Task: find the thickness of a film with (11-20) faces at which the minimum direct gap of Zn2Hg2SeS3 (P3m1) reaches 1.171 eV, within 0.030 eV. Calculations use PBE in VASP 6.6.1. We can run at 4.1, 6.1, 8.2 and 10.2 Å and at no other setting.

At 6.1 Å, the first calculation gives 1.616 eV. The value is above target. To find the direction, we run at 4.1 Å. Result: 1.841 eV.

Wrong way. Switching to 8.2 Å gives 1.317 eV. Right direction, too small a step. We go on to 10.2 Å. Result: 1.178 eV. This is within the tolerance. The search ends after four runs.